What pressure puts the lattice parameter a of Ga2Fe3Co3C (P4mm) at 3.752 Å? Within 0.002 Å is good enough. We try settings one by one with PBE in Quantum ESPRESSO. Runs are possible at 0, 1.5, 3, 4.5 and 6 GPa. That's the full list.

At 4.5 GPa, the result is 3.721 Å. That's our starting point. So far the value is too low. We know that pressure usually shortens the lattice parameters. So the next setting is 3 GPa. It gives 3.731 Å. The straight line through the last two results reaches the target near -0.2 GPa. So next is 0 GPa, the closest we have. That gives 3.753 Å. This one is within the tolerance. So we are finished. It took three runs.